# Matching a required density within crystals of space group R-3m that contain oxygen

The task is to find which of 13 crystals of space group R-3m that contain oxygen has a density of 9.87 g/cm³, within 0.20 g/cm³. We calculate the density one candidate at a time with r2SCAN+rVV10 in VASP 6.6.1. The mean atomic mass is known beforehand for each candidate:

\begin{tabular}{lr}
\hline
candidate & mean atomic mass (u) \\
\hline
NaTlO2 & 64.84 \\
Hf2Ti3O10 & 44.04 \\
B6O & 11.55 \\
InAgO2 & 63.67 \\
LiCu3O2 & 38.26 \\
AlCuO2 & 30.63 \\
CuO2 & 31.85 \\
Li3Ni3RuO8 & 28.40 \\
NbO2 & 41.63 \\
AlAuO2 & 63.99 \\
ZrHfO4 & 55.62 \\
LiInO2 & 38.44 \\
InAuO2 & 85.95 \\
\hline
\end{tabular}

The choice draws on earlier results for crystals of space group R-3m that contain oxygen: where the mean atomic mass is higher, the density is mostly higher as well.

The first candidate is AlCuO2, with a density of 5.17 g/cm³. The result falls short of the target. We move to a higher mean atomic mass and take InAuO2 (85.95 u), which yields 9.73 g/cm³. That result matches the target within the tolerance, and this crystal is the one the search looks for.